A density of states near the Fermi level of 0.376 states/eV per atom, to within 0.030 states/eV per atom, is sought among 10 crystals that contain ruthenium. Each candidate in turn is calculated with r2SCAN+rVV10 in VASP 6.6.1. The geometries were taken from an earlier relaxation with PBEsol. The table below gives the known mean atomic mass of each candidate.

```
candidate   structure  mean atomic mass (u)
CoNiRu2          Pmmm                  79.9
Ba2NbRuO6      P4/mmm                  56.5
NbAl2Ru         I-4m2                  62.0
LaScRuBiO6         R3                  59.0
CuRu             Cmmm                  82.3
TiRuCN         P4/mmm                  43.7
NiPtRu2        P4/mmm                 114.0
HfRu2N3         P-3m1                  70.4
Cr2FeRuN       P4/mmm                  55.0
Co2Cu2Ru       I4/mmm                  69.2
```

In earlier results for crystals that contain ruthenium, a higher density of states near the Fermi level was mostly found where the mean atomic mass was higher. This relation, limited to crystals that contain ruthenium, is used to select candidates.

The first calculation, for NbAl2Ru, yields 0.473 states/eV per atom.

The result is above the target, which points to a crystal with a lower mean atomic mass. Ba2NbRuO6, whose mean atomic mass is 56.5 u, gives 0.189 states/eV per atom.

Joining the last two results by a straight line gives a mean atomic mass of about 60.1 u for the target. LaScRuBiO6, with 59.0 u, is the closest of those remaining and gives 0.387 states/eV per atom.

This crystal matches the target within the tolerance and is the one sought.